Among 15 crystals of three elements, a band gap of 2.06 eV, within 0.20 eV, is sought. Each candidate is calculated in turn with r2SCAN0 in VASP. Geometries come from a prior relaxation with PBEsol. The candidates and their known mean atomic mass are as follows.

<table>
<tr><th>candidate</th><th>structure</th><th>mean atomic mass (u)</th></tr>
<tr><td>MgWO4</td><td>Cmcm</td><td>45.36</td></tr>
<tr><td>MgMoO4</td><td>Cmcm</td><td>30.71</td></tr>
<tr><td>ZrCoBi</td><td>half-Heusler</td><td>119.71</td></tr>
<tr><td>TiSiO4</td><td>I4_1md</td><td>23.32</td></tr>
<tr><td>BaTiO3</td><td>cubic perovskite</td><td>46.64</td></tr>
<tr><td>Ce2SnO6</td><td>P-3m1</td><td>54.99</td></tr>
<tr><td>VTl3Se4</td><td>I-43m</td><td>122.50</td></tr>
<tr><td>Ti3GeO8</td><td>Cmmm</td><td>28.69</td></tr>
<tr><td>SrCaO2</td><td>P4/mmm</td><td>39.92</td></tr>
<tr><td>CoAgO2</td><td>P6_3/mmc</td><td>49.70</td></tr>
<tr><td>Cs2SiSe4</td><td>C2/m</td><td>87.11</td></tr>
<tr><td>Si3GeO8</td><td>Immm</td><td>23.74</td></tr>
<tr><td>Ta2Cd2O7</td><td>Fd-3m</td><td>63.52</td></tr>
<tr><td>TiSiO4</td><td>P2</td><td>23.32</td></tr>
<tr><td>CsRb3Br4</td><td>Pm-3m</td><td>88.62</td></tr>
</table>

Among crystals of three elements, those with a higher mean atomic mass have mostly had a smaller band gap in earlier results, and the search uses this.

1. For TiSiO4 (I4_1md), the first candidate, the band gap is 4.49 eV.
2. The value lies above the target, so Ta2Cd2O7 is chosen for its higher mean atomic mass, 63.52 u. It yields 4.72 eV.
3. Against the rule of thumb, Ta2Cd2O7 moved the result away from the target. The mean atomic mass does not decide alone. Since the result is above the target, ZrCoBi is chosen next for its higher mean atomic mass of 119.71 u. Its result is 2.12 eV.

That is close enough to the target, and this crystal is the one looked for.